Calculations with PBE+D3(BJ) in VASP were used to determine at which biaxial strain in the (0001) plane the density of states near the Fermi level of ScNbSe4 (P-6m2) came to 1.08 states/eV per atom, within 0.01 states/eV per atom. Runs were possible at -2.4, -1.2, 0, +1.2 and +2.4 % and at no intermediate or further settings.

The first value obtained, at 0 %, was 1.03 states/eV per atom. The value was too low. Since one run alone did not show which way to go, a second run followed at +2.4 %, giving 1.17 states/eV per atom. A straight line through the last two runs reached the target at about +0.9 %. The nearest available setting was +1.2 %, which gave 1.08 states/eV per atom. The result lay within the tolerance of the target, so the search for 1.08 states/eV per atom was complete after three runs.